### Picking one of the crystals of space group Pm that contain oxygen by its density

Goal: find which of 9 crystals of space group Pm that contain oxygen has a density of 7.709 g/cm³, within 0.100 g/cm³. We calculate the density one candidate at a time with SevenNet-0+D3(BJ) in SevenNet. Known beforehand for all candidates, the mean atomic mass is:

| candidate | mean atomic mass (u) |
|---|---|
| CsLiH2O2 | 29 |
| ZrHf2TiO8 | 52 |
| TaNbO5 | 51 |
| Ta3NbAs4O20 | 45 |
| Mg2CdSnO4 | 43 |
| BaSrTe2O6 | 58 |
| KLaHfTiO6 | 50 |
| ZnBe3SeO3 | 27 |
| Hf2SiSnO8 | 53 |

Among crystals of space group Pm that contain oxygen, a higher mean atomic mass mostly goes with a higher density, according to earlier results. The search uses this to pick candidates.

Mg2CdSnO4 goes first, with a density of 5.599 g/cm³. That is too low, so we move to a crystal with a higher mean atomic mass: Hf2SiSnO8, at 53 u. It gives 7.755 g/cm³. This is the crystal we want, and the search ends.